For BiCl3 (ReO3 type), the biaxial strain in the (001) plane is varied until the volume per atom reaches 38.62 Å³, within 0.10 Å³. Each value comes from PBE in VASP. Only the settings -2, -1, 0, +1 and +2 % are available for runs.

Starting at 0 %, the result is 40.05 Å³. The value so far is too high. Since stretching a crystal usually gives it more volume, the next setting is -2 %, which gives 38.58 Å³. This is within the tolerance, so the search ends.